At which pressure does the lattice parameter a of Sr2NiIrO6 (I4/m) come to 5.3992 Å, within 0.0100 Å? This is determined below with MACE-MPA-0 in MACE. The settings considered here are restricted to 0, 4, 8, 12 and 16 GPa.

The search is begun at 0 GPa, where 5.5929 Å is found. It is known that pressure usually shortens the lattice parameters. With the current value too high, the calculation was therefore repeated at 4 GPa, which yielded 5.5341 Å. From a straight line through the two most recent results, the target is expected at about 13.2 GPa. The run is made at 12 GPa, the nearest available setting, and gives 5.4345 Å. A linear estimate from the last two runs places the target near 14.8 GPa. The closest setting available is 16 GPa, and it yields 5.3926 Å. This lies within the tolerance, and the search was concluded after four runs.